Screening crystals of three elements for a target transverse speed of sound

Here the question is which crystal among 10 crystals of three elements reaches a transverse speed of sound of 1.679 km/s, within 0.070 km/s. We calculate the transverse speed of sound candidate by candidate with PBEsol in GPAW.

To guide the choice, the table below lists the mean atomic mass of each candidate, which is already known.

| candidate | mean atomic mass (u) |
|---|---|
| PdPtSe2 (P-3m1) | 114.86 |
| Zn2TeS (R3m) | 72.60 |
| Na3AgBr4 (Pm-3m) | 62.06 |
| InAlSb2 (P3m1) | 96.33 |
| RbGeI3 (cubic perovskite) | 107.76 |
| TaNbC (P-3m1) | 95.29 |
| Sc3PbB (Pm-3m) | 70.58 |
| Y4BiAs3 (Pm-3m) | 98.67 |
| MgGeN2 (R-3m) | 31.24 |
| BaTaO3 (cubic perovskite) | 73.26 |

Among crystals of three elements, earlier results show that the transverse speed of sound is mostly lower when the mean atomic mass is higher, which gives us a sensible order in which to test the candidates.

1. Our first choice is PdPtSe2. Its transverse speed of sound is 0.959 km/s.
2. That falls short of the target, so we move to Y4BiAs3, which has a lower mean atomic mass of 98.67 u. The calculation gives 2.747 km/s.
3. From the last two results, a linear estimate gives a mean atomic mass of roughly 108.34 u. Among the candidates left, RbGeI3 is nearest with 107.76 u. The result is 1.634 km/s.

That makes this crystal the one sought, and no further candidates need to be checked.